### Thickness of a film with (11-20) faces as a control on the mean nearest-neighbour distance of TeO3 (R-3c)

We ask at which thickness of a film with (11-20) faces the mean nearest-neighbour distance of TeO3 (R-3c) reaches 1.9231 Å, within 0.0020 Å, and answer this with PBE calculations in VASP. No settings other than 5.1, 7.6, 10.1 and 12.6 Å were considered in the runs.

Starting at 10.1 Å, the result is 1.9147 Å. Being below the target, this result calls for a second run to fix the direction. At 5.1 Å, the value is 1.8831 Å.

The direction of that step was wrong. Trying 12.6 Å on the other side instead, the result is 1.9219 Å. This meets the target of 1.9231 Å within the tolerance, which concludes the search after three runs.